### Search over share of Co replaced by Ni for a target mean nearest-neighbour distance in Al3Co2 (P-3m1)

Using PBEsol in VASP, the share of Co replaced by Ni is varied until the mean nearest-neighbour distance of Al3Co2 (P-3m1) lies within 0.0010 Å of 2.4049 Å. Only the settings 0, 33.3, 50, 83.3 and 100 % were available for the runs.

Starting at 33.3 %, the calculation gives 2.4073 Å. The result lies above the target. To find out which way to move, the next run is made at 50 %, which gives 2.4093 Å. Drawing a straight line through the last two results puts the target at about 13 %. Of the available settings, 0 % is nearest, and it gives 2.4014 Å. Since the target of 2.4049 Å falls between the results for 0 % and 33.3 %, and no setting lies between these two, no run can meet the tolerance. Setting 33.3 % gives the closest value, 2.4073 Å. Interpolating linearly, the target would be reached at about 20 %.